Setting the density of AgIO4 (I-42m) by way of the biaxial strain in the (001) plane

We look for the biaxial strain in the (001) plane that brings the density of AgIO4 (I-42m) to 5.22 g/cm³ (tolerance 0.01 g/cm³), calculating with PBE+D3(BJ) in VASP. The choice is limited to -2, -1, 0, +1 and +2 %. Settings in between can't be run.

A first run at 0 % comes out at 5.14 g/cm³. The value so far is too low. Since stretching a crystal usually lowers its density, the next setting to try is -2 %. It gives 5.22 g/cm³. That is within the tolerance, so the search stops here.